Finding the biaxial strain in the (001) plane that gives ZrSnPb2O6 (Pmm2) the wanted band gap

At which biaxial strain in the (001) plane does the band gap of ZrSnPb2O6 (Pmm2) reach 3.216 eV, within 0.002 eV? We answer this with r2SCAN calculations in the unnamed code. The workflow accepts only -1, 0, +1 and +2 % as settings, so the answer has to come from this list.

We begin with −1 %, which gives 3.219 eV.

Our first run sits at an extreme setting, and its value comes out too high. Only settings on one side remain, so we try 0 % next, which gives 3.211 eV. Our runs at −1 % and 0 % enclose 3.216 eV, but both miss it by more than the tolerance, and no setting lies between them. We therefore report −1 % as the closest, with 3.219 eV. A linear estimate places 3.216 eV at about −0.6 %.